# On the share of B replaced by Ga required for a given lattice parameter a of BN (P6_3/mmc)

Calculations with r2SCAN+rVV10, performed in the unnamed code, are used to determine the share of B replaced by Ga at which BN (P6_3/mmc) attains a lattice parameter a of 2.519 Å, to within 0.003 Å. The set of settings at which calculations were possible is limited to 0, 3.12, 5.56 and 12.5 %.

A first run is made at 3.12 %, giving 2.513 Å. The value lies below the target. To establish the direction in which to proceed, a second run is made at 12.5 %, with the result 2.557 Å. The target falls between the values found at 3.12 % and 12.5 %. An intermediate setting, 5.56 %, is chosen next and gives 2.520 Å. With this result inside the tolerance, the search is complete after three runs.

The runs described above are collected in the following table, in the order in which they were carried out.

| share replaced (%) | a (Å) |
|---|---|
| 3.12 | 2.513 |
| 12.5 | 2.557 |
| 5.56 | 2.520 |